### Crystals of space group Cm that contain oxygen: search for a crystal with the required Debye temperature

Which of 12 crystals of space group Cm that contain oxygen has a Debye temperature of 565.1 K, within 10.0 K? Candidates were calculated one at a time using SevenNet-l3i5 in SevenNet 0.13.0. From earlier calculations, the mean nearest-neighbour distance was available for every candidate:

\begin{tabular}{lr}
\hline
candidate & mean nearest-neighbour distance (Å) \\
\hline
Zr2Si2SO7 & 1.7573 \\
MgZnSi2GeO8 & 1.7255 \\
MgZnCdO3 & 2.0312 \\
ScAl2GaO6 & 1.8922 \\
MgZnCd2Hg2O6 & 2.0997 \\
GdGa2InO6 & 1.9719 \\
In2SiSnO7 & 1.8489 \\
Zn4CdGeO6 & 1.9950 \\
Zn4CdSnO6 & 2.0380 \\
BaPbSO5 & 1.8165 \\
La2SiGeO7 & 1.8247 \\
Na4SiGeO6 & 1.8951 \\
\hline
\end{tabular}

For crystals of space group Cm that contain oxygen, earlier results indicated that the Debye temperature was mostly lower where the mean nearest-neighbour distance was larger. The search made use of this.

The initial candidate, ScAl2GaO6, yielded a Debye temperature of 487.2 K. To bring the value up, a smaller mean nearest-neighbour distance was needed. BaPbSO5, at 1.8165 Å, was calculated and returned 196.5 K. For BaPbSO5, the value went the wrong way despite the mean nearest-neighbour distance. Other factors evidently played a part, and the search went on. Since the value fell short of the target, MgZnSi2GeO8 was chosen for its smaller mean nearest-neighbour distance of 1.7255 Å. The result was 559.7 K. This crystal matched the requirement, and the search ended after three runs.